Target: a lattice parameter c of 37.009 Å for TaNb2V2N5 (R3m), within 0.010 Å. The pressure is varied. Runs use PET-OMAD-S in UPET. Runs are available only at 0, 2, 4, 6 and 8 GPa.

The first run is at 0 GPa. It gives 37.129 Å. The value so far is too high. Since pressure usually shortens the lattice parameters, the next setting is 2 GPa. It gives 37.077 Å.

The last two runs, joined by a straight line, point to about 4.6 GPa. The closest available setting is 4 GPa, which gives 37.030 Å. The last step went the right way, but not far enough. The next run is at 6 GPa, further on. It gives 36.975 Å. Result: no setting found. The target, 37.009 Å, sits between the values for the neighbouring settings 4 GPa and 6 GPa. 4 GPa is nearest with 37.030 Å. A linear estimate places 37.009 Å at about 4.8 GPa.